Which of 10 crystals that contain thallium has a Fermi velocity of 7.52 ×10⁵ m/s, within 0.10 ×10⁵ m/s? To answer this, the Fermi velocity was calculated for one candidate at a time with PBE in Quantum ESPRESSO.

The mean nearest-neighbour distance of each candidate, known from earlier calculations, is listed in the following table.

| candidate | structure | mean nearest-neighbour distance (Å) |
|---|---|---|
| MnTlNi2 | Heusler | 2.656 |
| TlSe | CsCl type | 3.247 |
| TlSe | zinc blende | 2.917 |
| ZnCrTlFe | P4mm | 2.675 |
| K2InTl | F-43m | 3.550 |
| LiMg2Tl | Heusler | 3.035 |
| SrTl | CsCl type | 3.560 |
| TlBi | zinc blende | 3.028 |
| TlBi2 | P6/mmm | 3.355 |
| LaTl3 | Cu3Au type | 3.466 |

The choice of candidates was guided by earlier results for crystals that contain thallium, in which those with a larger mean nearest-neighbour distance mostly show a higher Fermi velocity.

1. First in line is TlSe (zinc blende), yielding 4.23 ×10⁵ m/s.
2. Since the value falls short, a candidate with a larger mean nearest-neighbour distance comes next. That is LaTl3 (3.466 Å), which gives 5.96 ×10⁵ m/s.
3. Since the value is below the target, the next choice is SrTl, whose mean nearest-neighbour distance is larger at 3.560 Å. The result is 7.57 ×10⁵ m/s.

Hence this crystal is the one being looked for, and no further candidates need to be examined.